At which biaxial strain in the (0001) plane does the volume per atom of HfSiC2 (P3m1) reach 13.13 Å³, within 0.02 Å³? I answer this with PBEsol calculations in Quantum ESPRESSO. Available settings: -1.6, -0.8, 0, +0.8 and +1.6 %. Calculations at other settings are not possible.

I start at −1.6 % and obtain 12.84 Å³. Result so far: too low. It is known that stretching a crystal usually gives it more volume, which points to 0 %. That run gives 13.04 Å³. Fitting a straight line to the last two runs, I expect the target near +0.72 %. The run at +0.8 %, the nearest option, gives 13.13 Å³. It matches the target of 13.13 Å³ within the tolerance. Search complete.